The question here is simple: which strain along [010] under uniaxial stress gives BiBr3 (P2_1/c) a uniaxial stress of 0.158 GPa, to within 0.020 GPa? We answer it step by step with rev-vdW-DF2 calculations in VASP. Runs are possible at -1, -0.5, +0.5 and +1 %, and at no other settings in between or beyond these.

At +0.5 %, the first run comes out at 0.086 GPa. At the moment the value is too low. It helps to recall that more stretching needs more tensile stress. Following this, we choose +1 %, and the result is 0.170 GPa. That falls within the tolerance, and the search is complete. Interpolating between the runs we have made, exactly 0.158 GPa corresponds to about +0.929 %.